This memo reports a search for the biaxial strain in the (100) plane at which ZrHfO4 (P-4m2) has a volume per atom of 11.32 Å³, to within 0.04 Å³. All runs use MACE-MPA-0 in MACE. Runs are available only at -3, -1.5, 0, +1.5 and +3 %.

Run 1 was made at 0 % and gave 11.54 Å³. Current result: too high. It is known that stretching a crystal usually gives it more volume. That points to -3 %, which gives 11.16 Å³. On a linear estimate the target lies at about -1.7 %. Running at the nearest available setting, -1.5 %, yields 11.34 Å³. That is within tolerance of the target, so the search stops here.